# Which of the crystals of space group P6_3mc meets a set formation energy

The target was a formation energy of 0.5091 eV/atom, within 0.0300 eV/atom, among 9 crystals of space group P6_3mc. Calculations used PET-OMat-S in UPET, one candidate at a time.

The table below records the mean nearest-neighbour distance of each candidate, taken from earlier calculations.

```
candidate  mean nearest-neighbour distance (Å)
ReBC                                      1.90
HfCrAlC                                   2.24
NbCrAlC                                   2.22
OsBC                                      1.83
WSiC2                                     1.94
AlGa2As3                                  2.49
HfCuSn                                    2.71
ZrTiC2                                    2.05
K6ZnSe4                                   2.97
```

Among crystals of space group P6_3mc, a larger mean nearest-neighbour distance had mostly gone with a lower formation energy in earlier results. The search used this as a guide, within crystals of space group P6_3mc only. Candidate 1, HfCrAlC, gave a formation energy of −0.3962 eV/atom. The result lay below the target. The next candidate, OsBC, had a smaller mean nearest-neighbour distance (1.83 Å) and gave 0.5087 eV/atom. With this result inside the tolerance, the crystal was identified and no further candidates were examined. The search used two runs.